Aim of this experiment: find, among 14 crystals that contain gallium, one with a Young's modulus of 111 GPa (tolerance 6 GPa). Method: MACE-MPA-0 in MACE, one candidate after the other.

Earlier calculations already give the formation energy for every candidate. These values are collected in the following table.

```
candidate       structure  formation energy (eV/atom)
Zn3AlGa2In3O12         Cm                      -1.928
MgGa4CdO8             R3m                      -2.000
KGaO2                R-3m                      -1.816
AlGa2InSb4           P3m1                      -0.145
Ba2GaSbO6          P4/mmm                      -2.276
Ga2CoNi              P4mm                      -0.330
GaIn4As4P           I-4m2                      -0.254
GaAuGeTe2Se2           C2                      -0.254
Al3GaInAs2P3           Pm                      -0.445
Al3Ga2AsN6             Cm                      -0.687
AlGaIn3Sb5             Cm                      -0.135
AlGaO3                R3c                      -2.576
Ga3SbAsP             Imm2                      -0.278
GaNi5P             P4/mmm                      -0.423
```

The choice is guided by earlier results for crystals that contain gallium. In those, crystals with a higher formation energy mostly show a lower Young's modulus.

For Ba2GaSbO6, the first candidate, the Young's modulus is 191 GPa. Since we are above the target, we move to a higher formation energy. KGaO2, at -1.816 eV/atom, gives 140 GPa. That is too high, so a crystal with a higher formation energy is next: Al3Ga2AsN6, with a formation energy of -0.687 eV/atom. It gives 114 GPa. That meets the target of 111 GPa, so the search stops with this crystal.